We look among 12 crystals that contain barium for one with a volume per atom of 17.48 Å³, within 0.60 Å³. The volume per atom is calculated for one candidate at a time, with PBEsol in Quantum ESPRESSO 7.5. For each candidate, the known mean atomic mass is given below.

| candidate | structure | mean atomic mass (u) |
|---|---|---|
| BaHfTi2O6 | I-42m | 51 |
| Ba2Hf2S5O | I4/mmm | 81 |
| BaTeO4 | F-43m | 55 |
| BaPb3F8 | Pm-3m | 76 |
| BaSrNb2O6 | Fm-3m | 51 |
| Ba2Ti2Fe2As4O | I4/mmm | 73 |
| BaSrGe | half-Heusler | 99 |
| Ba2BrN | R-3m | 92 |
| BaAuAs | P-6m2 | 136 |
| BaHf2SnO6 | P4/mmm | 71 |
| BaZrCuO4 | I4mm | 51 |
| BaC2 | C2/c | 54 |

Among crystals that contain barium, those with a higher mean atomic mass mostly have a larger volume per atom, according to earlier results. The search uses this trend. For BaZrCuO4, the first candidate, the volume per atom is 13.23 Å³. Since the value is too low, we try BaHf2SnO6. Its mean atomic mass of 71 u is higher. The result is 14.14 Å³. Below the target, the search moves to a higher mean atomic mass and takes Ba2Hf2S5O (81 u). This gives 22.49 Å³. By a straight line through the last two points, the target lies near a mean atomic mass of 75 u. We take BaPb3F8, with 76 u, and obtain 17.64 Å³. This crystal is the one sought, and the search stops.